**Finding the pressure that gives B2AsN (P-4m2) a target mean nearest-neighbour distance**

At which pressure does the mean nearest-neighbour distance of B2AsN (P-4m2) come to 1.772 Å, within 0.001 Å? To answer this, GFN1-xTB calculations are run in tblite at several settings. No run can be made at settings other than 0, 3, 6 and 9 GPa.

The first run, at 0 GPa, gives 1.789 Å. So far the value is too high. It is known that pressure usually brings the atoms closer together, and this points to 3 GPa as the next setting. The run there returns 1.781 Å.

The last two results define a straight line that reaches the target at about 6.4 GPa. Since the closest setting available is 6 GPa, the next run uses it and gives 1.772 Å. With 1.772 Å at 6 GPa, the target is met, and the search ends after three runs.